Adjusting pressure to bring AlBN2 (Pmm2) to a target change in volume per atom

I want the pressure at which AlBN2 (Pmm2) has a change in volume per atom of -11.87 %, to within 0.40 %. The runs are rVV10 calculations in the unnamed plane-wave code. My calculations are restricted to 1.5, 3, 4.5 and 6 GPa, so the answer has to come from those runs.

I start at 4.5 GPa, which gives -9.62 %. That is too high, and one run does not tell me which way to move, so I try 1.5 GPa next. It gives -4.14 %. Taking the last two points as a straight line puts the target at roughly 5.7 GPa, so I go to 6 GPa, the nearest setting. It gives -11.64 %. The result matches the target of -11.87 % closely enough, so I end the search.